Let's find a crystal among 10 crystals that contain niobium whose formation energy is -0.1895 eV/atom, within 0.0400 eV/atom. We run UPET 0.3.1 with PET-OMat-S on one candidate at a time.

Earlier calculations give us the mean nearest-neighbour distance of every candidate, as listed here:

| candidate | mean nearest-neighbour distance (Å) |
|---|---|
| TaNbMoSi6 (P222_1) | 2.5621 |
| Nb2AlC (P6_3/mmc) | 2.3654 |
| Ta2Nb2CN3 (P3m1) | 2.2115 |
| NbAl (WC type) | 2.8692 |
| Sc2TiNbAg4 (Pmm2) | 2.8937 |
| NbVN2 (Imm2) | 2.1405 |
| NbVC2 (Fd-3m) | 2.1485 |
| Nb4V2C3N3 (C2/m) | 2.1411 |
| TiTaNbC3 (P-3m1) | 2.2088 |
| NbSi3N4 (Pm-3m) | 2.1683 |

We can use a trend from earlier results: among crystals that contain niobium, the mean nearest-neighbour distance and the formation energy mostly rise together. So when the formation energy should be higher, we pick a candidate whose mean nearest-neighbour distance is larger.

Starting with Ta2Nb2CN3, the formation energy is -0.9606 eV/atom. This is below the target. The next crystal is NbAl, whose mean nearest-neighbour distance of 2.8692 Å is larger. It gives -0.1879 eV/atom. That matches the target of -0.1895 eV/atom, and we can stop after two runs.